Pressure needed for a target Fermi velocity in Ta2SiGe (Pmmm)

Goal: find the pressure at which Ta2SiGe (Pmmm) has a Fermi velocity of 7.843 ×10⁵ m/s, within 0.010 ×10⁵ m/s. We use PBE calculations in VASP 6.6.1. Values are available at 0, 1.5, 3 and 6 GPa. Other settings have no entries.

The first run, at 0 GPa, gives 7.737 ×10⁵ m/s.

At the end setting of the first run, the value was too low. So the search can only move one way. 3 GPa comes next, with a result of 7.849 ×10⁵ m/s.

That is within the tolerance. In total the search took two runs.

By interpolation between the runs, the value 7.843 ×10⁵ m/s lies at about 2.84 GPa.